We looked for a crystal among 8 crystals that contain tellurium whose band gap is 0.6 eV, with a tolerance of 0.1 eV. Each candidate was calculated in turn with PBE+D3 in GPAW 26.7.0.

Here is the mean atomic mass of each candidate, which is known before the search starts.

| candidate | mean atomic mass (u) |
|---|---|
| HgTe (P3_121) | 164.1 |
| HgCdTe2 (P-4m2) | 142.1 |
| Zn3CdTe2Se2 (Cmm2) | 90.2 |
| Hg2TeSe (P-4m2) | 151.9 |
| ZnPbTe2 (P3m1) | 131.9 |
| Sb2Te3 (R-3m) | 125.3 |
| ZnHgTeSe (Pmm2) | 118.1 |
| Cd2TeSe (P-4m2) | 107.8 |

Earlier results for crystals that contain tellurium show that those with a higher mean atomic mass mostly have a smaller band gap. We used this to guide which candidate to try.

We started with Hg2TeSe, which gives 0.0 eV. This is lower than we want, so we went to Cd2TeSe, whose mean atomic mass of 107.8 u is lower. We get 0.5 eV. So this is the crystal we were looking for.